This search seeks the pressure for which the band gap of ScAl2InN4 (P3m1) equals 1.70 eV within 0.01 eV. All runs are PBE calculations in GPAW 26.7.0. Only the settings 0, 3, 6 and 9 GPa are available for calculation.

The search starts at 0 GPa, which gives 1.62 eV. At the starting setting, which lies at one end of the range, the value came out too low. All remaining candidates lie on one side of this setting. Of these, 3 GPa was run next. Its result is 1.66 eV. The last two runs, joined by a straight line, point to about 6.0 GPa. The closest available setting, 6 GPa, gives 1.70 eV. The deviation from 1.70 eV is within the tolerance. In total, the search took three runs.